This search covers 10 crystals that contain germanium. The target is a mean nearest-neighbour distance of 2.37 Å, with a tolerance of 0.03 Å, and I calculate the candidates singly with PBE in Quantum ESPRESSO. The candidates are listed below with their known values of mean atomic mass.

```
candidate	structure	mean atomic mass (u)
Si2GeSn	P3m1	61.88
Si5Ge2C3	R3m	32.17
TiGeO4	Pmmm	30.75
Si10GeSn	Cm	39.35
MnGeO4	Cmmm	31.93
In2CdGe2	I4_1/amd	97.46
Ta3Ge	Pm-3n	153.87
CdSiGe2S5	Cm	49.56
Pt2Ge	Pnma	154.26
Ru6SiGe	P4/mmm	88.39
```

For crystals that contain germanium, the mean nearest-neighbour distance is mostly larger where the mean atomic mass is higher, according to earlier results. This guided my choice.

Starting with Ru6SiGe, I get 2.67 Å for the mean nearest-neighbour distance.

The value is above the target. I therefore chose CdSiGe2S5, with its lower mean atomic mass of 49.56 u, and got 2.39 Å.

This crystal meets the target of 2.37 Å, and I stopped the search here.